Finding a crystal with a chosen effective electron mass among crystals of space group P4/mmm

Here we have 12 crystals of space group P4/mmm, and we look for one with an effective electron mass of 0.73 mₑ, within 0.03 mₑ. The effective electron mass is calculated for one candidate at a time with GLLB-SC in GPAW 26.7.0. Keep in mind that the structures were first relaxed with r2SCAN, and only then were the values calculated with another method. From earlier calculations we already know the band gap of each candidate. Here they are:

```
candidate   band gap (eV)
Sr2HfTiO6             4.7
Ba2ScNbO6             2.2
BaCaTi2O6             3.9
Sr3Hf2SnO9            5.5
Cs2SrV4O12            4.4
Mg2TeS                2.7
CsPbIBr2              2.6
CsPbBrCl2             3.1
CaHgF4                5.2
BaSn2PbO6             3.4
HfSnO4                2.8
SrMgSe2               2.9
```

For crystals of space group P4/mmm, a larger band gap mostly goes with a larger effective electron mass, as earlier results show. That helps us decide which candidate to try.

1. For Sr2HfTiO6, the first one we try, the effective electron mass is 0.91 mₑ.
2. We are above the target, which points to a smaller band gap. The next candidate is Cs2SrV4O12, with a band gap of 4.4 eV, and it gives 3.18 mₑ.
3. This time the rule of thumb did not work: the result for Cs2SrV4O12 moved away from the target. Other things besides the band gap matter, and the search goes on. Since the result is too high, the next candidate should have a smaller band gap. We take Ba2ScNbO6 (2.2 eV) and get 0.59 mₑ.
4. If we draw a straight line through the last two results, the target falls at a band gap of about 2.3 eV. The closest remaining candidate is CsPbIBr2 (2.6 eV), which gives 0.21 mₑ.
5. CsPbIBr2 moved us away from the target, which the rule of thumb did not predict. This shows that the band gap is only part of the story. We continue the search. To bring the value up, we go to a crystal with a larger band gap: CsPbBrCl2, at 3.1 eV. This gives 0.26 mₑ.
6. The value is below the target. We move to a larger band gap and pick BaCaTi2O6, with 3.9 eV, which gives 0.75 mₑ.

We have found our crystal, so the search is finished.